Calculations with PET-OMat-S in UPET are used to determine the biaxial strain in the (0001) plane at which the volume per atom of GaP (wurtzite) equals 21.3 Å³, within a tolerance of 0.1 Å³. The setup permits calculations at 0, +1, +2 and +3 %, and no other values can be chosen.

We begin at 0 % and obtain 20.9 Å³. Because the current value is too low and stretching a crystal usually gives it more volume, the setting is moved accordingly. The run at +1 % gives 21.3 Å³. The result falls within the tolerance, and the search stops after two runs.